## Identification of a crystal with a target maximum zone-centre phonon frequency without LO shift among crystals that contain niobium

Among 10 crystals that contain niobium, the one with a maximum zone-centre phonon frequency without LO shift of 291 cm⁻¹, within 20 cm⁻¹, was sought. The maximum zone-centre phonon frequency without LO shift was calculated for one candidate at a time at the PET-OMat-S level with UPET 0.3.1. Values of the volume per atom are available from earlier calculations for all candidates and are collected in the following table.

| candidate | structure | volume per atom (Å³) |
|---|---|---|
| Ta6NbC7 | Immm | 11.25 |
| Nb3W2Mo2 | Fmm2 | 16.92 |
| Nb3V2N5 | R-3m | 10.15 |
| Nb3AlNiMo3 | Pmm2 | 16.03 |
| Nb2ZnSe6 | P4_2/mnm | 24.16 |
| NbGe3 | I4/mmm | 17.54 |
| TiNbSiC | R3m | 13.72 |
| TiNbAl2Ru4 | Pmm2 | 14.86 |
| Ta2NbSiO8 | P-4m2 | 10.68 |
| TiNb5AlRu7 | Amm2 | 15.58 |

The choice of the next candidate was based on earlier results for crystals that contain niobium, according to which a larger volume per atom is mostly accompanied by a lower maximum zone-centre phonon frequency without LO shift.

The first candidate was Ta2NbSiO8, for which a maximum zone-centre phonon frequency without LO shift of 672 cm⁻¹ was obtained.

This result is too high, so a crystal with a larger volume per atom was chosen next: NbGe3, whose volume per atom is 17.54 Å³. It gave 175 cm⁻¹.

According to a linear estimate, the target corresponded to a volume per atom of about 15.94 Å³. The next candidate was Nb3AlNiMo3 (16.03 Å³), which gave 337 cm⁻¹.

Fitting a straight line to the last two results pointed to a volume per atom of about 16.46 Å³. Next was Nb3W2Mo2, with 16.92 Å³, the nearest available. Result: 239 cm⁻¹.

The search was ended without a match after four runs. From the results obtained and the rule used to guide the search, the wanted crystal would be expected to have a volume per atom between 16.03 Å³ and 16.92 Å³, but none of the untried candidates falls within this interval. The closest value was found for Nb3AlNiMo3, at 337 cm⁻¹.